### Locating a target minimum optical phonon frequency within a set of crystals of space group P3m1

Calculations with UPET at the PET-OMat-S level were carried out candidate by candidate to find which of 11 crystals of space group P3m1 has a minimum optical phonon frequency of 52.84 cm⁻¹ within 3.00 cm⁻¹.

Earlier calculations provide the bulk modulus for every candidate, as summarized below.

| candidate | bulk modulus (GPa) |
|---|---|
| Ge6SnPb | 45 |
| ZrHfRuN3 | 255 |
| FeNiPt2 | 207 |
| InNiAgPd | 103 |
| Al6NiPt3 | 145 |
| TiWSiC3 | 191 |
| CoNi2PtSi2 | 211 |
| Al2GaSb3 | 48 |
| AlCoAg2 | 104 |
| AlCoCu | 132 |
| Al2BiP | 52 |

Earlier results for crystals of space group P3m1 show that those with a higher bulk modulus mostly have a higher minimum optical phonon frequency. This guides the choice among the candidates. For the first candidate, AlCoCu, the calculation gives 112.10 cm⁻¹. The value lies above the target, and the next candidate, Ge6SnPb, has a lower bulk modulus of 45 GPa. It yields 22.62 cm⁻¹. A linear estimate from the last two results places the target near a bulk modulus of 74 GPa. The closest remaining candidate is Al2BiP, with 52 GPa. It gives 26.78 cm⁻¹. The value lies below the target, and the next candidate, AlCoAg2, has a higher bulk modulus of 104 GPa. It yields 54.32 cm⁻¹. The search therefore ends with this crystal, which is the one that was sought.